### Finding the biaxial strain in the (001) plane that gives Si3GeO8 (P2/m) a chosen volume per atom

This section determines the biaxial strain in the (001) plane that brings the volume per atom of Si3GeO8 (P2/m) to 8.586 Å³ within 0.010 Å³. The calculations use SevenNet-l3i5 in SevenNet. The setting must come from the list 0, +1, +2 and +3 %, as these are the only values at which a run is possible.

We begin at 0 % and obtain 8.401 Å³. The value so far is too low. Since stretching a crystal usually gives it more volume, the next run moves to +1 %, which gives 8.491 Å³. Drawing a straight line through the last two results, we expect the target at about +2.1 %. The nearest setting we can use is +2 %, which yields 8.584 Å³. After three runs, the setting +2 % yields 8.584 Å³ and so meets the target.